### Mean nearest-neighbour distance of TiTaNb2C4 (P2/m) as a function of strain along [100] under uniaxial stress, and where it meets the target

The task was to find, by calculation with MACE-MPA-0 in MACE, the strain along [100] under uniaxial stress at which TiTaNb2C4 (P2/m) has a mean nearest-neighbour distance of 2.2209 Å within 0.0002 Å. Keep in mind that we can run it at 0, +1.5, +3 and +4.5 %, and at no other setting.

Starting at +1.5 %, the result was 2.2192 Å. The value so far is too low. Since stretching a crystal usually moves its atoms apart, the next setting belongs on the side that corrects this, so I tried +4.5 %, which gives 2.2210 Å. This result is close enough to 2.2209 Å, so no further runs are needed. The search took two runs in total. Interpolating between the runs, exactly 2.2209 Å would be reached at about +4.33 %.